Which of the crystals of the CsCl type has the wanted mean nearest-neighbour distance

Among 11 crystals of the CsCl type, we search for a mean nearest-neighbour distance of 3.196 Å, with a tolerance of 0.030 Å. The mean nearest-neighbour distance is calculated for one candidate after another, with LDA in GPAW.

We already know the mean atomic mass for all candidates. The table shows these values.

```
candidate,mean atomic mass (u)
TlHg,202.49
TiCo,53.40
LuHg,187.78
YIr,140.56
InNi,86.76
ScRu,73.01
GaAg,88.80
NiGe,65.66
LaIn,126.86
PtRu,148.07
TaSi,104.52
```

I used a trend from earlier results for crystals of the CsCl type. In these, a higher mean atomic mass mostly comes with a larger mean nearest-neighbour distance.

The first candidate is PtRu. Its mean nearest-neighbour distance comes out as 2.642 Å. That value is too low. We move to a higher mean atomic mass and take TlHg, whose mean atomic mass is 202.49 u. The result is 3.188 Å. This is within the tolerance of the target. So this is the crystal we were looking for.